To find the biaxial strain in the (0001) plane at which the mean nearest-neighbour distance of Nb2BiSbS4 (P-3m1) comes to 2.5763 Å (within 0.0005 Å), I did a series of PET-OMat-S calculations with UPET 0.3.1. Keep in mind that the calculations can only be done at -1, -0.5, 0, +0.5 and +1 %.

At 0 %, the first result was 2.5787 Å. With the current value too high, and given that stretching a crystal usually moves its atoms apart, the sensible next step was -0.5 %. It produced 2.5761 Å. Since that falls inside the tolerance, no further runs were needed. In total it took two runs. Interpolating between the runs, exactly 2.5763 Å would be reached at about -0.462 %.